At which biaxial strain in the (110) plane does the minimum direct gap of Ba2HfTiO6 (P4/mmm) reach 2.34 eV, within 0.01 eV? This is answered with r2SCAN calculations in VASP. The accessible settings are limited to -3, -2, -1 and 0 %, and no intermediate values can be run.

A first run at 0 % yields 2.39 eV. With the first run at the end of the available range and its result too high, all remaining candidates lie on one side. −2 % is tried next and gives 2.34 eV. This meets the target of 2.34 eV within the tolerance, and no further runs are needed after two runs.